The target was a lattice parameter a of 6.52 Å for CdTe (zinc blende), within 0.02 Å, reached by varying the share of Te replaced by Se. The calculations used PET-OMat-S in UPET. Runs were possible only at 0, 25, 50, 75 and 100 %.

Run 1 was made at 100 % and gave 6.21 Å. Run 1, at the end of the range, fell short of the target. The search therefore continued on the one remaining side with 50 %, which gave 6.42 Å.

From a straight line through the last two points, the target lay at about 26 %. A run at the nearest available setting, 25 %, returned 6.52 Å. The tolerance was met at this point, and the search for 6.52 Å was complete.